This example asks at which biaxial strain in the (0001) plane the density of Zn3CdTe4 (P3m1) equals 5.362 g/cm³, to within 0.008 g/cm³. We answer it by calculations in the chgnet package with CHGNet 0.3.0. Calculations are available only at the following settings: -1.2, 0, +1.2 and +2.4 %.

The first run, at 0 %, gives 5.476 g/cm³. The value so far is too high. Since stretching a crystal usually lowers its density, the next setting should lie on the side this indicates, so we try +1.2 %. It gives 5.415 g/cm³. Taking the last two runs and joining them with a straight line, we expect the target at roughly +2.2 %. The closest available setting, +2.4 %, gives 5.358 g/cm³. That is close enough to 5.362 g/cm³, and the search stops after three runs.